At which share of Se replaced by Te does the density of GaSe (R3m) reach 4.884 g/cm³, give or take 0.020 g/cm³? Calculations with rVV10 in the unnamed code can answer that. Only 0, 25, 50, 75 and 100 % are available as settings for the runs.

At 100 %, the first calculation comes out at 5.190 g/cm³. The opening run sat at one end of the range of settings, and its value was too high. With only one direction left to explore, we move to 50 %, which produces 5.009 g/cm³.

On a straight line through the last two points, the target sits at about 15 %. The closest setting available is 25 %, with a result of 4.897 g/cm³. That is close enough, and the search ends.

Here is the full list of runs, set out in the order in which they were made.

```
share replaced (%)  density (g/cm³)
100                           5.190
50                            5.009
25                            4.897
```